**Films with (110) faces: matching a target ionisation energy**

Among 13 films with (110) faces, one with an ionisation energy of 6.65 eV is sought. The tolerance is 0.10 eV. Candidates are calculated one after the other with HSE06@PBE in GPAW 26.7.0. The geometries were not relaxed in these runs. They had been relaxed with PBE before. For each candidate, the band gap is known from previous calculations. The table collects these values.

| candidate | crystal structure | film | band gap (eV) |
|---|---|---|---|
| GaAs(110) | – | 10 Å, As at the surface | 1.4 |
| Y2Si2O7(110) | C2/m | 10.8 Å | 5.9 |
| MgO(110) | rock salt | 10.5 Å | 3.6 |
| MgGeP2(110) | I-42d | 6.2 Å | 1.3 |
| In2BiSb(110) | – | 9 Å, Bi at the surface | 1.0 |
| AlAs(110) | zinc blende | 12.2 Å | 1.7 |
| SiS2(110) | I-42d | 14.0 Å | 3.6 |
| In2Se3(110) | Imm2 | 3.9 Å | 2.5 |
| HfSnS4(110) | Imma | 7.8 Å | 1.7 |
| MgSnAs2(110) | I-42d | 8.7 Å | 1.4 |
| BaSe(110) | rock salt | 14.1 Å | 2.6 |
| Li2O(110) | antifluorite | 11.5 Å | 4.9 |
| Pb3SeS2(110) | I4/mmm | 6.1 Å | 1.9 |

Earlier results cover films with (110) faces. In them, a higher ionisation energy usually accompanies a larger band gap. That trend guides which candidate comes next.

Y2Si2O7(110) is calculated first. Its ionisation energy is 7.63 eV. That is too high. The next candidate has a smaller band gap. It is MgO(110), with a band gap of 3.6 eV. It gives 6.00 eV. A linear estimate from the last two results points to a band gap near 4.5 eV. The closest candidate left is Li2O(110), with 4.9 eV. Its result is 6.15 eV. In total, three runs were made. None produced the wanted crystal. Judging by the results and the guiding rule, the band gap sought lies between 4.9 eV and 5.9 eV. No remaining candidate has a band gap in that span. The closest value, 6.15 eV, belongs to Li2O(110).